I wanted to find the strain along [110] under uniaxial stress at which Sn (I4_1/amd) has a mean nearest-neighbour distance of 3.035 Å (tolerance 0.001 Å), so I ran SIESTA with PBEsol at several settings. Runs are possible only at -2.4, -1.6, -0.8 and 0 %.

The first calculation was at 0 %. It came out at 3.038 Å. The value so far was too high. Since stretching a crystal usually moves its atoms apart, I knew which side to go to, and the next run at -0.8 % gave 3.031 Å. I ended without a setting that works. -0.8 % and 0 % are adjacent settings whose results bracket 3.035 Å, yet both miss the tolerance. 0 % comes closest at 3.038 Å, and interpolating linearly puts the target near -0.34 %.